We want the biaxial strain in the (001) plane at which the volume per atom of Zr2BrN2Cl (Pmm2) reaches 20.638 Å³, within 0.020 Å³, and we find it with PBE+D3(BJ) calculations in VASP. The runs are limited to -0.8, 0, +0.8 and +1.6 %, and nothing in between.

At 0 %, our first calculation gives 20.477 Å³.
Right now we are too low. Here the physics helps: stretching a crystal usually gives it more volume. That points us to +0.8 %, which gives 20.644 Å³.
That falls inside the tolerance around the target, and we are done after two runs.
Interpolating between our runs, exactly 20.638 Å³ lies at about +0.771 %.